The share of Al replaced by Ga at which the density of AlN (rock salt) reaches 5.74 g/cm³, within 0.20 g/cm³, is sought. It is determined by calculations with CHGNet 0.3.0 in the chgnet package. Calculations are available only at the settings 0, 25, 50, 75 and 100 %.

Starting at 0 %, the calculation yields 4.05 g/cm³.

The first run was made at an extreme of the available settings, and the value obtained was too low. Only the settings on one side therefore remain, and 50 % is taken next. It gives 5.64 g/cm³. The result agrees with the target, 5.74 g/cm³, to within the tolerance. The search is therefore stopped.